**Screening crystals of space group R-3 for band gap**

This section identifies which of 8 crystals of space group R-3 has a band gap of 1.57 eV, within 0.10 eV. The band gap is calculated for one candidate at a time with PBEsol in VASP 6.6.1.

Each candidate's mean nearest-neighbour distance has been determined in earlier calculations. The values are as follows.

```
candidate   mean nearest-neighbour distance (Å)
Hf2ZnHgO6                                2.0414
Zr3Hf3AlGe                               2.7777
C                                        1.4959
Li8PbO6                                  1.9299
AgSbS2                                   2.4868
Li2NbOsO6                                1.9566
Li2MgC2O6                                1.4878
ZnPbO3                                   2.0662
```

For crystals of space group R-3, previous results show a smaller band gap in most cases where the mean nearest-neighbour distance is larger. This relation directs the search.

1. For the first candidate, Li2MgC2O6, the calculation gives 4.46 eV.
2. This is too high, so a crystal with a larger mean nearest-neighbour distance is taken next: ZnPbO3, whose mean nearest-neighbour distance is 2.0662 Å. It gives 0.00 eV.
3. A straight line through the last two results places the target at a mean nearest-neighbour distance of about 1.8626 Å. Of the remaining candidates, Li8PbO6 comes closest (1.9299 Å) and gives 2.54 eV.
4. Following a straight line through the two most recent results leads to a mean nearest-neighbour distance near 1.9820 Å. The next candidate is therefore Li2NbOsO6, at 1.9566 Å, giving 0.00 eV.

The search ended without a match. The results so far and the rule that guided the search place the wanted crystal at a mean nearest-neighbour distance between 1.9299 Å and 1.9566 Å, but none of the untried candidates lies in that range. The closest result was that of Li8PbO6, at 2.54 eV.